Strain along [0001] under uniaxial stress and the transverse strain of AlIn2P3 (P3m1)

At which strain along [0001] under uniaxial stress does the transverse strain of AlIn2P3 (P3m1) come to 0.200 %, within 0.030 %? The question is addressed by calculations with PBE, carried out in VASP. Calculations are available only at -1.6, -0.8, +0.8 and +1.6 %, so the question can be answered only for these settings.

At +0.8 %, the initial calculation yields -0.158 %. Given that a crystal that is stretched in one direction usually shrinks across it, and that the present value is too low, the setting -0.8 % follows. Its result is 0.190 %. Since the target of 0.200 % is met within the tolerance, the search stops here.